This section finds the biaxial strain in the (0001) plane at which Mg3ZnO4 (R3m) has a band gap of 2.382 eV, within 0.009 eV. The runs use PBE in Quantum ESPRESSO 7.5. Runs are available only at -1, 0, +1 and +2 %.

The first run, at +2 %, gives 2.309 eV. Too low a result at the end of the range leaves only one direction open. The first run gave such a result. The next run therefore uses +1 %. It yields 2.360 eV. This is closer, but still short of the target. The next run goes on to 0 %. It gives 2.406 eV. Between 0 % and +1 % there is no further setting. The target of 2.382 eV falls between their results, but neither lies within the tolerance. So the search stops here. The closer one is +1 %, giving 2.360 eV. A linear estimate places the target at about +0.5 %.